Tuning the volume per atom of Y6ScInN8 (C2/m) by biaxial strain in the (001) plane

Here we look for the biaxial strain in the (001) plane at which the volume per atom of Y6ScInN8 (C2/m) equals 14.41 Å³, within 0.03 Å³, based on SevenNet-0 calculations in SevenNet 0.13.0. Runs are available only at the following settings: -1, 0, +1 and +2 %.

The first calculation is done at 0 % and comes out at 14.24 Å³. So far the result is too low. It is known that stretching a crystal usually gives it more volume, which points the search toward +1 %. That run gives 14.42 Å³. That falls within the tolerance, which completes the search in two runs.